The elastic constant C13 of crystals that contain gold: a screening for a target value

Out of 11 crystals that contain gold, one is sought whose elastic constant C13 equals 97.9 GPa within 3.0 GPa. The elastic constant C13 is computed candidate by candidate with PET-MAD-S 1.6 in UPET.

The table below lists the formation energy for each candidate. These values come from earlier calculations.

| candidate | structure | formation energy (eV/atom) |
|---|---|---|
| Li4AuF5 | R-3m | −2.6425 |
| LaGa3Au | I-4m2 | −0.7073 |
| Cu2AuAsSe4 | P-42m | −0.0758 |
| Mg2AuN | R3m | −0.7064 |
| Au5Sn | R32 | 0.0047 |
| Ag3Au2 | R-3m | −0.0399 |
| InAuS2 | P3m1 | −0.3503 |
| Li3AuI4 | I4/mmm | −1.1026 |
| AuRu | WC type | 0.4971 |
| Y2CuAuSb4 | P-4m2 | −0.6965 |
| In3Au7Sn2Bi3 | P3m1 | −0.0377 |

Earlier work on crystals that contain gold links the formation energy to the elastic constant C13. Where the formation energy is higher, the elastic constant C13 is mostly higher as well. This guides the selection.

For the first candidate, Mg2AuN, the elastic constant C13 is 55.0 GPa.

Since the result is too low, a candidate with a higher formation energy is chosen. In3Au7Sn2Bi3 has a formation energy of −0.0377 eV/atom and gives 59.5 GPa.

The value falls short of the target, so the search moves to a higher formation energy. The next candidate, AuRu, has 0.4971 eV/atom. It yields 174.7 GPa.

Fitting a straight line through the last two results points to a formation energy of about 0.1406 eV/atom. Au5Sn is the closest candidate left, at 0.0047 eV/atom, and gives 96.6 GPa.

This crystal meets the target of 97.9 GPa within the tolerance. Four runs were needed in total.